This search covers 10 crystals that contain tantalum. The aim is a maximum zone-centre phonon frequency without LO shift of 247.0 cm⁻¹, within 20.0 cm⁻¹, calculated with MACE-MPA-0 in MACE 0.3.16, one crystal after another.

Below, the table gives each candidate with its mean nearest-neighbour distance from earlier calculations.

| candidate | structure | mean nearest-neighbour distance (Å) |
|---|---|---|
| TaMoN2 | P6_3/mmc | 2.1822 |
| HfTa2V2C5 | Imm2 | 2.1658 |
| Ta4NbMo | C2/m | 2.7868 |
| Ta3V2N5 | Amm2 | 2.1560 |
| Ta2Co3IrRu2 | C2/m | 2.6669 |
| Ta3Nb3P4C2 | P-3m1 | 2.3657 |
| Ta3NiSi4 | Pm | 2.4226 |
| TaSi4C5 | Imm2 | 1.9253 |
| Ti2Ta | Cmcm | 2.7776 |
| Ta3SnSe6 | P6_3/mcm | 2.6498 |

The choice follows a trend from earlier results: in crystals that contain tantalum, the mean nearest-neighbour distance and maximum zone-centre phonon frequency without LO shift mostly move in opposite directions, so a larger mean nearest-neighbour distance points to a lower maximum zone-centre phonon frequency without LO shift.

The calculation for TaMoN2, our first pick, gives 523.1 cm⁻¹.

Above target, so a larger mean nearest-neighbour distance is next: Ta3SnSe6 (2.6498 Å) gives 241.1 cm⁻¹.

This is the crystal we want, and the search ends.